Here 14 crystals that contain titanium are checked one at a time for a transverse speed of sound of 1.90 km/s, to within 0.08 km/s, using SevenNet-0 in SevenNet.

Earlier calculations give the volume per atom for each candidate:

| candidate | structure | volume per atom (Å³) |
|---|---|---|
| TiNbCN | P3m1 | 10.81 |
| Hf2TiNbO8 | Pmmm | 12.11 |
| Hf2Ti2NbC2N3 | Imm2 | 11.04 |
| TiVO4 | Pmc2_1 | 16.91 |
| BaSrHfTiO6 | Cm | 13.86 |
| TiC | zinc blende | 13.38 |
| Y4TiNi3O12 | P-1 | 11.26 |
| ZrTiMoN3 | P3m1 | 10.61 |
| YTi2CuO6 | Pmn2_1 | 11.57 |
| HfTiCN | P4/mmm | 11.10 |
| La2TiPbO6 | R-3 | 15.39 |
| ZrTiNbN3 | Imm2 | 11.05 |
| Zr6TiTe2 | P-62m | 22.40 |
| TiTaO4 | I-4m2 | 12.62 |

The choice is guided by earlier results for crystals that contain titanium. There, crystals with a larger volume per atom mostly had a lower transverse speed of sound.

Candidate one is TiVO4, which gives 2.68 km/s. That is too high, so next is a crystal with a larger volume per atom. This is Zr6TiTe2, at 22.40 Å³, and it gives 1.92 km/s. This is the one. No further candidates are needed.